This search goes through 13 crystals that contain silicon looking for a bulk modulus of 194.82 GPa within 7.00 GPa. The bulk modulus of each candidate comes from a separate rigid-ion Morse calculation in LAMMPS 22 Jul 2025.

From earlier calculations, the volume per atom of every candidate is already known:

| candidate | structure | volume per atom (Å³) |
|---|---|---|
| ZnSiO3 | R-3 | 9.07 |
| Zn4SiSnO8 | F-43m | 10.47 |
| Mg4SiGeO8 | P3m1 | 11.10 |
| Zn4SiGeSn2O12 | R3 | 10.04 |
| Mg2Si2GeO8 | C2/m | 10.46 |
| SiGe2SnO8 | C2/c | 9.72 |
| MgZnSi2O6 | C2/c | 11.11 |
| SnSiO4 | Pmma | 22.39 |
| Li8SiGeO8 | Amm2 | 9.52 |
| Si2GeSnO8 | P-1 | 9.45 |
| Sc2SiGeO7 | Cm | 12.13 |
| Mg2SiGeO6 | C2/m | 9.05 |
| Al4SiO8 | C2/m | 9.24 |

The search draws on a trend seen in earlier results for crystals that contain silicon: a larger volume per atom mostly comes with a lower bulk modulus. Our first calculation is for Mg2SiGeO6, with a result of 203.23 GPa. Too high, so we pick a candidate with a larger volume per atom. Li8SiGeO8 has 9.52 Å³ and gives 114.75 GPa. The result is below the target. Next is ZnSiO3, whose volume per atom is smaller at 9.07 Å³, and it comes out at 199.25 GPa. Since the value is within the tolerance, this is the crystal the search was meant to find.